# Search over the share of Ta replaced by Zr for a specified lattice parameter a in Ta (bcc)

For Ta (bcc), we look for the share of Ta replaced by Zr giving a lattice parameter a of 3.3309 Å, accepting results within 0.0010 Å. The calculations use PET-OMat-S in UPET 0.3.1. Calculations can be carried out only at 0, 3.12, 6.25 and 12.5 %, so any answer is restricted to these settings.

The first run, at 0 %, gives 3.3171 Å. With the first run at the limit of the range giving too low a value, the remaining settings all lie on one side of it. Of these, 6.25 % is taken next. The result is 3.3314 Å. This meets the target of 3.3309 Å within the tolerance, which concludes the search.